The aim is to locate the pressure for which FeSi (P2_13) has a lattice parameter a of 4.3455 Å, accurate to 0.0020 Å, and SIESTA calculations at the LDA level serve this purpose. It should be kept in mind that the available settings are limited to 0, 2, 4, 6 and 8 GPa.

A calculation at 0 GPa provides the starting value of 4.3788 Å.

The result so far was too high, and since pressure usually shortens the lattice parameters, the next run used 4 GPa, which gave 4.3559 Å.

The last two results, joined by a straight line, point to a setting of about 5.8 GPa. The nearest one, 6 GPa, gives 4.3453 Å.

As this result falls within the tolerance around the target of 4.3455 Å, the search stopped at this point.